The task is to find the share of Zn replaced by Cd at which the effective electron mass of BaZnSeO (Pm) reaches 0.269 mₑ, within 0.005 mₑ. PBE calculations in the unnamed plane-wave code provide the answer. The available runs cover 0, 25, 50, 75 and 100 % and no settings in between.

A first calculation at 0 % returns 0.372 mₑ. The search opens at the extreme end of the range, and the result there is too high. That leaves settings on one side only. We run 50 % next and obtain 0.288 mₑ. That moves toward the target but falls short, so we continue to 100 % and get 0.258 mₑ. A straight line through the last two runs reaches the target at about 82 %. The nearest available setting is 75 %, which gives 0.284 mₑ. The available settings do not include one that hits the target. Settings 75 % and 100 % are adjacent and their results enclose 0.269 mₑ, but both miss the tolerance. Setting 100 % gives the closer value, 0.258 mₑ. A straight line through the two results crosses the target at about 89 %.